Target: linear thermal expansion coefficient at 300 K of ZnTe (zinc blende) equal to 3.4 ×10⁻⁶/K, tolerance 0.2 ×10⁻⁶/K. Variable: pressure. Method: PET-OMAD-S. Program: UPET 0.3.1. Runs are available only at the following settings: 0, 1.5, 3 and 4.5 GPa.

At 3 GPa, the calculated value is 5.0 ×10⁻⁶/K.

This is above the target. One run does not show in which direction to move, so a second run is made at 1.5 GPa. It gives 6.5 ×10⁻⁶/K.

A straight line through the two most recent results crosses the target at approximately 4.6 GPa. Calculated at 4.5 GPa: 3.3 ×10⁻⁶/K.

This value lies within the tolerance around the target of 3.4 ×10⁻⁶/K, so the search stops here.